This problem asks for the biaxial strain in its plane that brings the electron affinity of PbBr2 (single layer) to 4.17 eV, within 0.01 eV. Each run is a BLYP calculation in Quantum ESPRESSO. All calculations use crystal structures that had previously been relaxed with PBEsol. Only the settings 0, +1.2, +2.4 and +4.8 % are available for the runs.

A first run is made at 0 %. It gives 3.94 eV. The first run, at the extreme setting, gave a value that was too low, which leaves only one direction open. The run at +2.4 % comes next and yields 4.07 eV. A linear estimate from the last two results places the target at about +4.2 %. The closest setting available, +4.8 %, gives 4.16 eV. This result is acceptable within the tolerance, which ends the search.